# A survey of films that contain indium for a chosen ionisation energy

To find which of 10 films that contain indium reaches an ionisation energy of 6.6 eV within 0.1 eV, the candidates are calculated one after another with GPAW at the r2SCAN level. The crystal structures used here had previously been relaxed with PBEsol. The band gap of each candidate is known from earlier calculations and is listed in the following table.

| candidate | crystal structure | film | band gap (eV) |
|---|---|---|---|
| GaInSbP(11-20) | P3m1 | 6.3 Å | 0.9 |
| In2Tl3I5(110) | – | 15 Å, In at the surface | 1.2 |
| GaInAsP(11-20) | P3m1 | 8.1 Å | 1.7 |
| InAuCl2(001) | – | 9 Å, Au at the surface | 3.0 |
| Ga2InP3(010) | Imm2 | 17.7 Å | 1.1 |
| Al2GaInP4(010) | Cm | 7.9 Å | 1.7 |
| GaInP2(11-20) | P3m1 | 8.0 Å | 2.0 |
| InCuSe2(110) | I-42d | 4.1 Å | 1.5 |
| Ga4InAs5(100) | I-4 | 4.6 Å | 0.7 |
| Al5InAs6(010) | Cm | 6.1 Å | 0.5 |

The choice of candidates was guided by earlier results for films that contain indium, in which a larger band gap is mostly accompanied by a higher ionisation energy. Calculated first, Ga2InP3(010) has an ionisation energy of 5.5 eV. Because the last value is too low, InAuCl2(001) is chosen next for its larger band gap of 3.0 eV, yielding 6.6 eV. This crystal is therefore the one that was sought, and the search ended there.